**Determination of the biaxial strain in its plane that sets the electron affinity of GaInSeS (single layer)**

The task is to find the biaxial strain in its plane at which the electron affinity of GaInSeS (single layer) reaches 3.744 eV, within 0.006 eV. This is determined by calculations with PBEsol in GPAW. Calculations are available only at the following settings: -0.75, 0, +0.75 and +1.5 %.

The search starts at 0 %, with a result of 3.660 eV.

Too low. With a single point the direction is undetermined, so +0.75 % is tried next and gives 3.700 eV.

A straight line through the last two runs reaches the target at about +1.57 %. The nearest available setting is +1.5 %, which gives 3.740 eV.

The result is within the tolerance, so no further runs are needed. Total: three runs.